Setting the band gap of SnPBr (P3m1) by variation of pressure

For SnPBr (P3m1), the pressure is varied until the band gap comes to 0.317 eV within 0.010 eV. Method: LDA, program: PySCF. The calculations used structures previously relaxed with r2SCAN+rVV10. Only the settings 0, 0.5, 1 and 2 GPa are available for calculation.

The search begins at 0 GPa, which gives 0.526 eV.
The first run was made at an end of the available range and gave a value that was too high, so only settings on one side remain. 0.5 GPa was run next and gave 0.460 eV.
A straight line through the last two runs reaches the target at about 1.58 GPa. The nearest available setting, 2 GPa, gives 0.311 eV.
This meets the target of 0.317 eV within the tolerance. No further runs were made.

The table below lists each run described above, in the sequence in which it was made.

```
pressure (GPa)  band gap (eV)
0                       0.526
0.5                     0.460
2                       0.311
```